The question was which of these 12 crystals of space group Immm has a density of 13.9 g/cm³, give or take 0.2 g/cm³. I ran the candidates one by one with r2SCAN in the unnamed plane-wave code. The mean atomic mass is already known for every candidate. Here it is:

```
candidate,mean atomic mass (u)
Ir3RuO8,67.14
CuPb2O3,87.66
Ga2Co3Ge2,65.93
GeSn3O8,46.40
Y2Ni2Ge,73.57
HfSn3O8,55.22
Nb3Al,76.43
Ca2CuO3,31.95
HfTa2C3,96.07
Nb2CoSi2,60.18
SiSnPb2O8,57.43
Lu2WMoO8,63.14
```

The choice follows a trend seen for crystals of space group Immm: where the mean atomic mass is higher, the density is mostly higher too.

I started with GeSn3O8, which gave 6.8 g/cm³. That falls short. A crystal with a higher mean atomic mass should help, so I ran HfTa2C3, whose mean atomic mass is 96.07 u. It gave 13.9 g/cm³. This one fits, so I stopped here.